Screening crystals that contain silicon for a target bulk modulus

The target is a bulk modulus of 56.5 GPa, within 4.0 GPa. There are 12 crystals that contain silicon to choose from. Each is calculated in turn with PBEsol in the unnamed plane-wave code.

Earlier calculations report the volume per atom for all candidates. The values are collected in the following table.

| candidate | volume per atom (Å³) |
|---|---|
| Ta2Si3Ge (P4mm) | 14.763 |
| Mn3Fe6Si2Ge (Immm) | 10.692 |
| WMo2Si6 (C222) | 13.251 |
| CoPtSi (half-Heusler) | 13.488 |
| TiNbSi2Ge2 (F222) | 14.878 |
| La2InSi (Amm2) | 28.169 |
| CrSi2 (I4/mmm) | 11.612 |
| NbSi3N4 (Pm-3m) | 9.807 |
| WMoSiGe (P3m1) | 15.067 |
| NiPt3Si4 (Pm) | 14.138 |
| Ir3Si (Cu3Au type) | 13.626 |
| Ta2SiGe (Pmmm) | 15.920 |

For crystals that contain silicon, earlier results link the volume per atom and the bulk modulus. A larger volume per atom mostly means a lower bulk modulus. The choice of candidates follows this rule.

WMoSiGe is the first candidate. It gives 214.5 GPa.

Since the value is too high, we move to a larger volume per atom. The candidate is La2InSi (28.169 Å³), which gives 59.0 GPa.

This is the crystal we were looking for. No more candidates are needed.